# WSeS (R3m): finding the pressure that gives the wanted lattice parameter c

This report tracks a search: we vary the pressure for WSeS (R3m) until its lattice parameter c reaches 18.65 Å within 0.04 Å, calculating with PET-MAD-S 1.6+D3(BJ) in UPET. At present the workflow accepts just the settings 0, 1, 2 and 3 GPa.

The first result is 18.92 Å, at 0 GPa. The current value is too high, and pressure usually shortens the lattice parameters. The next run therefore uses 1 GPa and returns 18.63 Å.

The value is close enough to 18.65 Å, so no further runs follow. By interpolation, the setting for exactly 18.65 Å is about 0.93 GPa.